**Screening crystals of three elements for longitudinal speed of sound**

Problem: find one of 15 crystals of three elements with a longitudinal speed of sound of 8.0 km/s, allowing 0.2 km/s. Calculations use PET-MAD-S 1.6 in UPET 0.3.1, one candidate at a time. For all candidates, the mean atomic mass is available beforehand:

\begin{tabular}{lr}
\hline
candidate & mean atomic mass (u) \\
\hline
ZrWGe4 (P2) & 94 \\
Al3AsP2 (I-4m2) & 36 \\
In6PN5 (Cm) & 66 \\
Li4AgBr5 (R-3m) & 54 \\
TiMoN2 (P-6m2) & 43 \\
ZnPbS2 (R3m) & 84 \\
ScInN2 (C2/m) & 47 \\
Cu4IBr3 (P-43m) & 78 \\
GaInN2 (P4/mmm) & 53 \\
Ga3P2N (P3m1) & 48 \\
Sr3GeSe4 (Pm-3m) & 81 \\
NbMoN2 (P-31m) & 54 \\
BaAsF (Cmcm) & 77 \\
Ru3WN4 (P-3m1) & 68 \\
Ti4AlSi3 (I4/mmm) & 38 \\
\hline
\end{tabular}

The choice is guided by a trend seen in earlier results for crystals of three elements: a higher mean atomic mass mostly comes with a lower longitudinal speed of sound.

The first candidate is GaInN2. Its longitudinal speed of sound comes out as 6.9 km/s.

The result falls short of the target. We therefore choose TiMoN2, whose mean atomic mass is lower (43 u), and obtain 8.0 km/s.

This is the required crystal. The search took two runs.